At which pressure does the mean nearest-neighbour distance of BaHfInSi2 (Cmmm) reach 2.7434 Å, within 0.0009 Å? PET-MAD-S 1.6 calculations in UPET 0.3.1 answer this. You can run the calculation at 0, 0.5, 1 and 1.5 GPa, but at no other setting.

A first calculation at 0 GPa yields 2.7496 Å. So far the result is too high, and pressure usually brings the atoms closer together. The search therefore moves to 1 GPa and obtains 2.7377 Å. The linear estimate from the last two runs is about 0.52 GPa, so the next run is at 0.5 GPa, the closest available setting: 2.7435 Å. The result is close enough to 2.7434 Å, and the search ends here.